Which of 11 crystals of space group P-6m2 that contain carbon has an elastic constant C11 of 85 GPa within 20 GPa? The elastic constant C11 is calculated with SevenNet-l3i5 in SevenNet, one candidate at a time. Earlier calculations give the following values of mean nearest-neighbour distance for the candidates.

| candidate | mean nearest-neighbour distance (Å) |
|---|---|
| Ca3TiAs2C | 2.642 |
| HfNbC2 | 2.280 |
| Na4SrCS | 2.691 |
| SrLi4CS | 2.300 |
| ZnCr4SnC2 | 2.178 |
| CrMo3C2N2 | 2.146 |
| TiNbAlC | 2.326 |
| BaNa4CS | 2.729 |
| Ca3TiP2C | 2.574 |
| Sc4AlGeC2 | 2.471 |
| Mo2SiC | 2.293 |

Among crystals of space group P-6m2 that contain carbon, a larger mean nearest-neighbour distance has mostly gone with a lower elastic constant C11 in earlier results. The choice is guided by this.

1. For the first candidate, Sc4AlGeC2, the elastic constant C11 is 173 GPa.
2. The value exceeds the target, so Ca3TiP2C, with a larger mean nearest-neighbour distance of 2.574 Å, comes next and gives 81 GPa.

The search therefore ends here, with this crystal as the one sought.